# The maximum zone-centre phonon frequency without LO shift of crystals of space group Imm2 that contain antimony: a targeted search

The question addressed here is which of 11 crystals of space group Imm2 that contain antimony has a maximum zone-centre phonon frequency without LO shift of 194 cm⁻¹, within 7 cm⁻¹. The maximum zone-centre phonon frequency without LO shift is calculated with PBE in the unnamed plane-wave code, one candidate at a time. Prior to the search, the mean atomic mass of each candidate is known. These values are given below.

```
candidate    mean atomic mass (u)
Al2GaSb3                       81
GaIn2Sb3                      111
La2Al2InSb                     95
Al2Ga3SbAs4                    68
Ca3Al2GaSb                     52
Ga3Sb2As                       88
ScSbTeS2                       72
GaSbTeS2                       77
Ga3Sb2P                        81
InSbTeS2                       86
In3Sb2As                      110
```

Earlier results for crystals of space group Imm2 that contain antimony show that those with a higher mean atomic mass mostly have a lower maximum zone-centre phonon frequency without LO shift. This guides the choice of candidates. The first crystal calculated is Ga3Sb2P, with the result 330 cm⁻¹. Since the value is too high, a candidate with a higher mean atomic mass follows, namely GaIn2Sb3 with 111 u. The calculation gives 193 cm⁻¹. This crystal is the one looked for, and no further candidates need to be examined.